Suppose we want a crystal with a phonon-limited resistivity at 300 K of 11.8 μΩ cm, give or take 1.0 μΩ cm, among 16 crystals of space group P4mm. We calculate the phonon-limited resistivity at 300 K of the candidates one by one with PBEsol, using the unnamed code.

The table below lists the Drude plasma energy for each candidate, taken from earlier calculations.

| candidate | Drude plasma energy (eV) |
|---|---|
| TaAlCoRh | 5.310 |
| CuAgIrRu | 5.040 |
| TiCoAg2 | 4.016 |
| Nb2W2CN | 5.044 |
| PtRhRu2 | 8.156 |
| TiTaAlRh | 3.563 |
| Zr2Nb2CN | 4.313 |
| Al3NiCuPt | 6.255 |
| ZrTaV2Ge2 | 3.626 |
| Al3NiRhIr | 4.798 |
| AlCu2Ag | 8.156 |
| W2Si3Ge | 2.772 |
| Al3NiIrRu | 4.593 |
| TiTaGe2 | 5.389 |
| HfTaV2Ge2 | 3.602 |
| TiTaV2Ge2 | 3.695 |

Among crystals of space group P4mm, earlier results show that the phonon-limited resistivity at 300 K is mostly lower when the Drude plasma energy is higher. This guided which candidate we tried. The first candidate is HfTaV2Ge2, and its phonon-limited resistivity at 300 K comes out as 25.1 μΩ cm. That is too high. The next candidate should have a higher Drude plasma energy, so we choose Nb2W2CN, with 5.044 eV, and obtain 22.4 μΩ cm. Since we are above the target, we look for a higher Drude plasma energy. For Al3NiCuPt it is 6.255 eV, and the result is 12.8 μΩ cm. That matches the target of 11.8 μΩ cm, and so this crystal is the one sought. The search took three runs in total.